There are 13 crystals that contain niobium to choose from. We want a maximum atomic spin moment of 2.8 μB, with a tolerance of 0.1 μB. Quantum ESPRESSO computes one candidate at a time with PBEsol. The structures used here come from a relaxation with PBE.

The density of states near the Fermi level of every candidate is known from earlier calculations. It is shown below.

| candidate | structure | DOS within 0.2 eV of the Fermi level (states/eV per atom) |
|---|---|---|
| NbVO4 | Cmmm | 0.592 |
| NbMnO4 | I-4m2 | 0.253 |
| ZrTiNbO6 | P3m1 | 0.494 |
| Ba2NbFeO6 | Amm2 | 0.225 |
| NbAlCoNi | P4mm | 0.678 |
| Nb2CrN3 | I4/mmm | 0.492 |
| NbRuO4 | Cmmm | 0.600 |
| Nb3CoAgMo3 | R3 | 1.144 |
| Li2NbOsO6 | R3 | 0.439 |
| Ca2NbFeO6 | P4/mmm | 0.291 |
| NbCrCN | R3m | 0.352 |
| NbVO4 | P-4m2 | 0.324 |
| Sr2NbRuO6 | I4/m | 0.341 |

The choice rests on earlier results for crystals that contain niobium. There, a higher density of states near the Fermi level mostly comes with a smaller maximum atomic spin moment. The first candidate is Ba2NbFeO6. Its maximum atomic spin moment comes out as 3.4 μB. Too high. The next candidate needs a higher density of states near the Fermi level. We take NbCrCN, at 0.352 states/eV per atom. The result is 1.8 μB. A linear estimate asks for a density of states near the Fermi level of about 0.273 states/eV per atom. Of the remaining crystals, Ca2NbFeO6 is nearest, with 0.291 states/eV per atom. This gives 2.8 μB. This matches the target of 2.8 μB. The crystal sought is found after three runs.